At what strain along [010] under uniaxial stress does CaMgSi2O6 (C2/c) have a uniaxial stress of 1.78 GPa, within 0.20 GPa? Rigid-ion Morse runs in LAMMPS 22 Jul 2025 are used to find out. At -1.5, -0.75, +0.75 and +1.5 % a run is possible, and at no other setting.

The first run, at +0.75 %, gives 0.96 GPa. The value so far is too low. Since more stretching needs more tensile stress, the next setting is +1.5 %. It gives 1.91 GPa. Here the search ends, since the result is within the tolerance. For exactly 1.78 GPa, interpolation between runs gives about +1.397 %.